Which of 12 films with (110) faces has an electron affinity of 1.21 eV within 0.10 eV? Candidates are calculated one after the other with HSEsol in VASP. Structures were taken from a prior relaxation with PBE. Values of band gap for each candidate, from earlier calculations, are listed below.

```
candidate        crystal structure                    film  band gap (eV)
CsH(110)                 CsCl type                   8.2 Å          2.688
Ge6P2N4O3(110)                   –   9 Å, P at the surface          1.208
SnS(110)                      Pnma                   9.5 Å          1.375
Ge6As2N4O3(110)                  –  9 Å, As at the surface          0.942
ZnTe(110)              zinc blende                   6.6 Å          2.398
InAs(110)              zinc blende                   8.8 Å          1.363
HgTe(110)              zinc blende                   7.1 Å          1.288
CdSe(110)              zinc blende                   6.6 Å          2.288
BaCl2(110)                fluorite                  12.9 Å          5.903
CdPdO2(110)                   Pmna                   3.5 Å          1.911
LiGaTe2(110)                 I-42d                   9.1 Å          2.552
SiO2(110)                   C222_1                  13.2 Å          3.129
```

Earlier results show that electron affinities of films with (110) faces mostly fall as their band gaps rise. The choice of candidates follows this. For ZnTe(110), the first candidate, the calculated electron affinity is 3.46 eV. The result exceeds the target. The next candidate has a larger band gap: BaCl2(110) (5.903 eV), which gives 1.20 eV. This crystal is the one sought, and the search ends.